The task is to find the strain along [0001] under uniaxial stress that brings the minimum direct gap of NiO2 (CdI2 type) to 2.00 eV, within 0.01 eV. Each run uses mTASK in VASP 6.6.1. A separate method, HSE06+D3, supplies the relaxed crystal structures used here. Only the settings -3, -1.5, 0, +1.5 and +3 % are available for this search.

At +1.5 %, the first calculation gives 2.04 eV. Too high so far. Since one run cannot show the direction, the search tries -1.5 % next, which gives 1.97 eV. A straight line through the last two runs reaches the target at about -0.2 %. The nearest available setting is 0 %, and it gives 2.00 eV. This lies within the tolerance, so the search stops here.